This study seeks the biaxial strain in the (0001) plane that brings the strain normal to the plane of ScInN2 (R-3m) to −0.6 %, within 0.1 %, by means of PBEsol calculations with VASP. The available runs are restricted to settings of -2, -1, +1 and +2 %.

An initial calculation at +2 % yields −1.1 %.
The value obtained so far is too low. Since a crystal that is stretched in a plane usually gets thinner across it, the next run used −1 %, which gave 0.6 %.
A linear estimate based on the last two runs places the target near +1.1 %. The closest available setting is +1 %, which yields −0.6 %.
This value lies within the tolerance, and the search therefore ends after three runs.